Target strain normal to the plane for Cu3Ag3Sn2 (Pmm2): a search over biaxial strain in the (100) plane

The aim is to find the biaxial strain in the (100) plane at which Cu3Ag3Sn2 (Pmm2) has a strain normal to the plane of 1.71 %, to within 0.20 %. I use LDA in VASP. Available settings: -1.5, -0.75, +0.75 and +1.5 %. Calculations at other settings are not possible.

Starting at -0.75 %, I get 0.89 %. Result so far: too low. It is known that a crystal that is stretched in a plane usually gets thinner across it, which points to -1.5 %. That run gives 1.76 %. This result lies within the tolerance of the target, and I stop after two runs.